Finding the pressure that gives AlH3 (R-3c) a wanted density

Using PBEsol in ABINIT 10.8.3, we calculate the density of AlH3 (R-3c) at several values of the pressure until it reaches 1.712 g/cm³, within 0.020 g/cm³. Here the available settings are 0, 5, 10, 15 and 20 GPa, and results exist for no others.

The first run, at 0 GPa, gives 1.550 g/cm³. The result up to now is too low. It is known that pressure raises the density, so the setting should be changed in that sense, and we therefore try 5 GPa, obtaining 1.722 g/cm³. Since this lies within the tolerance of the target value, we stop here, having made two runs in total.